The task is to find the strain along [0001] under uniaxial stress that brings the transverse strain of AlGa2As2P (P3m1) to 0.22 % within 0.04 %. I use PW91 in VASP 6.6.1 for each run. Only the following settings can be computed: -2.4, -1.2, +1.2 and +2.4 %.

A first run at +2.4 % yields -0.40 %. -1.2 % is the next setting I try, because the value is too low and a crystal that is stretched in one direction usually shrinks across it. It yields 0.22 %. This satisfies the tolerance, so no further run is needed.